The aim is to find the number of layers at which ZrS2 (CdI2 type) has an ionisation energy of 6.243 eV, to within 0.007 eV. Each trial setting is calculated with PBE+D3(BJ) using VASP 6.6.1. Runs are available at 1, 2, 3 and 5 layers and at no other settings.

The search opens with a run at 1 layer, which gives 6.380 eV. With the first run at a limit of the range and its value too high, the remaining choices all lie on one side. The run at 2 layers yields 6.357 eV. The result moved the right way but is still short of the target, so we go on to 3 layers, which gives 6.349 eV. Since the last step helped but did not go far enough, we move on in the same direction to 5 layers. The result is 6.241 eV. The result is close enough to the target of 6.243 eV, and no further runs are needed.